I want the pressure at which V2Sb2P3Cl3 (Pmm2) has a volume per atom of 21.42 Å³, to within 0.06 Å³. To find it, I run AM05 calculations in SIESTA. Runs are only possible at 0, 0.5, 1, 1.5 and 2 GPa.

I start at 0 GPa, which gives 22.05 Å³. So far the value is too high. From physics, pressure lowers the volume per atom. I therefore continue with 0.5 GPa, and the result is 21.74 Å³. I draw a straight line through the last two results. It meets the target near 1.02 GPa, so I run at 1 GPa, the closest setting, and get 21.45 Å³. That is close enough to the target of 21.42 Å³, and I stop.